**Selecting among crystals of three elements by band gap**

Which of 11 crystals of three elements has a band gap of 1.9 eV, within 0.1 eV? To answer this, the candidates are calculated one at a time with PBE0 in PySCF. The structures used here come from an earlier relaxation with PBEsol.

For each candidate, the known mean atomic mass is listed below.

```
candidate     structure  mean atomic mass (u)
VOsSb      half-Heusler                120.98
Hg3TeS2            P3m1                132.25
ScAl3N4           P-43m                 22.74
TiCoBi     half-Heusler                105.26
CsRb3H4           Pm-3m                 49.17
BaSnS2             R-3m                 80.04
CdHgS2            P-4m2                 94.28
TiSiC2           P6_3mc                 24.99
LiInS2             P3m1                 46.47
Al4Sb3As          P-43m                 68.52
Si3PbC4            Pmm2                 42.44
```

Among crystals of three elements, the mean atomic mass and the band gap mostly move in opposite directions. So a higher mean atomic mass points to a smaller band gap. This guides the next choice.

ScAl3N4 is the first candidate. Its band gap is 5.2 eV.

This lies above the target. A crystal with a higher mean atomic mass is tried next: VOsSb, at 120.98 u. The result is 1.8 eV.

This is the crystal that was looked for. The search ends here.